Tuning ScAl2GaN4 (Pm) to a wanted band gap by varying the biaxial strain in the (010) plane

To find the biaxial strain in the (010) plane that brings the band gap of ScAl2GaN4 (Pm) to 4.306 eV (within 0.040 eV), I ran a series of HSE06 calculations with VASP. Before these calculations, the structures had been relaxed with a different method, PBEsol. Only the following settings are available for the runs: 0, +1.5, +3 and +4.5 %.

The run at 0 % is the starting point, and it yields 4.537 eV.
Too high on the first try, and that try was already at one end of the range. So the remaining candidates all lie on one side, and the next run uses +1.5 %, giving 4.311 eV.
That meets the target within the tolerance, and the search ends here.